Finding the biaxial strain in the (001) plane that gives HfTiO4 (F-43m) the wanted volume per atom

We look for the biaxial strain in the (001) plane that gives HfTiO4 (F-43m) a volume per atom of 26.95 Å³, within 0.01 Å³, using PBEsol calculations in the unnamed plane-wave code. Keep in mind that calculations are possible at -0.5, 0, +0.5 and +1 % only.

The search begins at 0 %, which gives 26.89 Å³.

So far the result is too low, and it is known that stretching a crystal usually gives it more volume. The search therefore continues with +0.5 % and obtains 26.95 Å³.

That is close enough to 26.95 Å³ to lie within the tolerance, so the search stops after two runs.